Using CP2K 2026.2 with PBE, we calculate the density of 12 crystals that contain molybdenum one at a time, until one reaches 11.1 g/cm³ within 0.2 g/cm³.

The table below lists the mean atomic mass of each candidate, which is already known.

| candidate | mean atomic mass (u) |
|---|---|
| HfMo5N6 (C2/m) | 62 |
| HfTiWMoSi4 (Pm) | 77 |
| NbW2MoO8 (Cmmm) | 57 |
| MoC2 (I4/mmm) | 40 |
| RhMo (WC type) | 99 |
| NbMoSi2Ge2 (Pm) | 65 |
| MoSeO6 (P4/mmm) | 34 |
| ZrMo5N6 (C2/m) | 55 |
| MoSiC2 (P-4m2) | 37 |
| WMoTeO9 (Amm2) | 46 |
| W3Mo2Si10 (Fmmm) | 68 |
| Nb2Mo4N3 (C2/m) | 68 |

To choose among the candidates, we use a trend seen in earlier results for crystals that contain molybdenum: those with a higher mean atomic mass mostly show a higher density.

We start the search with HfMo5N6 and obtain 9.8 g/cm³. This is too low, so we turn to a crystal with a higher mean atomic mass: HfTiWMoSi4, whose mean atomic mass is 77 u. It gives 8.3 g/cm³. Against our rule of thumb, HfTiWMoSi4 takes us away from the target. Other factors besides the mean atomic mass must matter, and we proceed with the search. We are below the target, and a crystal with a higher mean atomic mass comes next: RhMo, at 99 u. Its result is 11.1 g/cm³. Since this falls within the tolerance, this crystal is the answer, found after three runs.